Which biaxial strain in the (110) plane gives GeO2 (rutile) a minimum direct gap of 1.26 eV, to within 0.02 eV? Calculations with LDA in SIESTA 5.4.2 are used to find out. Consider only 0, +0.5, +1 and +1.5 %, since runs at any other setting are not possible here.

Start with +1 %. The result is 1.01 eV. The value is below the target, and a single point gives no direction. We therefore try +1.5 %, which gives 0.88 eV. A straight line through the last two runs reaches the target at about +0.04 %. The nearest available setting is 0 %, which gives 1.26 eV. Since this agrees with the target 1.26 eV within the tolerance, the search stops here.